We want the biaxial strain in the (001) plane at which KLiNb2O6 (C2) has a band gap of 3.510 eV, give or take 0.020 eV. I used PBEsol in SIESTA to find it. The structures were not relaxed with the method used here. That step was done with r2SCAN. At the moment the only settings I can compute are 0, +0.8, +1.6 and +2.4 %.

At +0.8 %, the first result is 3.410 eV. The result falls short of the target. One run can't tell me which way to move, so I tried +1.6 % as well. It came out at 3.271 eV. A straight line through the last two runs reaches the target at about +0.22 %. The nearest available setting is 0 %, which gives 3.511 eV. This is close enough to 3.510 eV. The search ends after three runs.